We search 10 crystals that contain silicon for a minimum direct gap of 3.99 eV, allowing 0.10 eV. The candidates are calculated one after another with r2SCAN+D3(BJ), using GPAW 26.7.0. The crystal structures were relaxed beforehand with PBEsol.

Below, each candidate is listed with its mean atomic mass, which is known beforehand.

```
candidate       mean atomic mass (u)
SiGeO4 (P6_3)                     27
Si2SnO6 (C222)                    30
SiO2 (P6_222)                     20
Si2Sn (P3m1)                      58
GeSiC2 (R3m)                      31
In2SiGeO7 (Cm)                    40
SiGe3O8 (Immm)                    31
Si3N4 (Fd-3m)                     20
SnSiO4 (P6_3)                     35
MgSiN2 (R-3m)                     20
```

In crystals that contain silicon, as earlier results show, the minimum direct gap is mostly smaller where the mean atomic mass is higher. This points to which candidate to take.

We begin with SnSiO4. Its minimum direct gap comes out as 3.84 eV.

To bring the value up, we pick a crystal whose mean atomic mass is lower: GeSiC2, at 31 u. The result is 3.12 eV.

With GeSiC2, the value moved away from the target instead of towards it. This shows that the mean atomic mass does not settle the matter alone, and the search continues. To bring the value up, we pick a crystal whose mean atomic mass is lower: Si2SnO6, at 30 u. The result is 3.98 eV.

Its value matches the target of 3.99 eV within the tolerance, and the search stops after three runs.